The aim of this part of the work was to locate the biaxial strain in the (001) plane for which the volume per atom of Zn8Te3Se3S2 (Pm) equals 23.75 Å³ within a tolerance of 0.05 Å³. The calculations were carried out with CHGNet 0.3.0+D3(BJ) in the chgnet package. Since runs are possible only at -4.5, -3, -1.5 and 0 %, the answer is restricted to these values.

An initial calculation at -4.5 % yields 22.72 Å³. It is known that stretching a crystal usually gives it more volume. As the current result was too low, this pointed to -3 % as the next setting, and the run there gave 23.02 Å³. The straight line defined by the last two results crosses the target at approximately +0.6 %, so the next run was made at 0 %, the nearest available setting. It yields 23.74 Å³. This value lies within the tolerance, so the search was complete after three runs.